Search for the pressure that sets the change in volume per atom of CoNi2RuSi8 (R3m)

At what pressure does the change in volume per atom of CoNi2RuSi8 (R3m) reach −1.1 %, within 0.1 %? Calculations with PBEsol in VASP are used to answer this. The available settings are limited to 2, 4, 6 and 8 GPa.

The search begins at 6 GPa, with a result of −3.1 %. The value is below the target. Since a single run gives no direction, a second run follows at 8 GPa, with −4.1 %. A straight line through the last two runs reaches the target at about 2.0 GPa. The nearest available setting is 2 GPa, which gives −1.1 %. The target value −1.1 % is reached within the tolerance, which ends the search.